For HgO2 (Pa-3), we vary the pressure until the volume per atom matches 12.6 Å³ within 0.1 Å³. All runs use HSE06 in the unnamed plane-wave code. The available settings are limited to 0, 5, 10 and 15 GPa.

Our starting point is 5 GPa, with a result of 13.1 Å³. So far the result is too high. From physics, pressure lowers the volume per atom. This points to 10 GPa, and the run gives 12.6 Å³. This lies within the tolerance of the target, and the search ends here.